## Screening crystals that contain hafnium by formation energy

This search looked for a formation energy of -1.7726 eV/atom, within 0.0900 eV/atom, among 9 crystals that contain hafnium. The formation energy was computed candidate by candidate with r2SCAN+rVV10 in the unnamed plane-wave code.

The table below gives the known mean atomic mass of every candidate.

```
candidate          mean atomic mass (u)
HfPd3 (R-3m)                      124.4
HfS2 (CdI2 type)                   80.9
MgHfGe2O5 (P3m1)                   47.6
HfSiSn2O8 (Cmmm)                   47.7
Hf3NbN4 (Pmmm)                     85.6
HfTiO4 (Pmmn)                      48.4
HfNbRu2N4 (P3m1)                   66.2
HfCdN2 (I4_1/amd)                  79.7
SrHfTiPbO6 (Pmmm)                  61.7
```

Earlier data on crystals that contain hafnium linked a higher mean atomic mass with a higher formation energy in most cases. This relation, limited to crystals that contain hafnium, directed the search.

Candidate 1, HfTiO4, gave a formation energy of -3.5030 eV/atom. Too low. A higher mean atomic mass was sought, and Hf3NbN4, at 85.6 u, gave -1.7955 eV/atom. The match was found here, after two runs.